We look for the biaxial strain in the (010) plane at which WMo3S8 (Imm2) has a band gap of 1.231 eV, within 0.040 eV, using GFN1-xTB in tblite 0.8.0. Before these calculations, all structures had been relaxed with PBE+D3(BJ). Runs are possible only at the following settings: -1.5, 0, +1.5 and +3 %.

Starting at 0 %, we get 1.514 eV.
The result lies too high. A single run shows no direction, so we add one at +3 %, giving 0.938 eV.
A straight line through the last two runs reaches the target at about +1.5 %. The nearest available setting is +1.5 %, which gives 1.209 eV.
This result is close enough to 1.231 eV, so we stop here.

The runs described above are listed here in the sequence in which they were done.

```
strain (%)  band gap (eV)
0                   1.514
3                   0.938
1.5                 1.209
```